## Matching a target formation energy within crystals of space group I4/mcm

We ask which of 13 crystals of space group I4/mcm has a formation energy of -0.51 eV/atom, within 0.10 eV/atom, and calculate the formation energy one candidate at a time with PBE in VASP.

Each candidate already has a calculated mean nearest-neighbour distance, shown in the table.

```
candidate  mean nearest-neighbour distance (Å)
MgRuSn4                                 2.8658
InTe                                    3.0493
SrRuO3                                  2.1158
Fe5SnB2                                 2.1242
SrPbO3                                  2.2776
KAgF3                                   2.3568
Mo5Si3                                  2.5017
CaTaO3                                  2.1291
LaScO3                                  2.1618
LaTiO3                                  2.1132
CdPbTe2                                 3.0501
Nb5Ge3                                  2.6420
InTlSe2                                 2.8595
```

The choice follows a trend in earlier results for crystals of space group I4/mcm: a larger mean nearest-neighbour distance usually comes with a higher formation energy. LaScO3 comes first and gives -3.49 eV/atom. Too low. The next candidate, InTe, has a larger mean nearest-neighbour distance (3.0493 Å) and yields -0.29 eV/atom. Since the value lies above the target, we choose a smaller mean nearest-neighbour distance and calculate MgRuSn4 (2.8658 Å), which gives -0.19 eV/atom. MgRuSn4 breaks the rule of thumb, since its result moves away from the target. Other factors besides the mean nearest-neighbour distance matter, so the search continues. Since the value lies above the target, we choose a smaller mean nearest-neighbour distance and calculate InTlSe2 (2.8595 Å), which gives -0.53 eV/atom. InTlSe2 meets the target with -0.53 eV/atom, after four runs.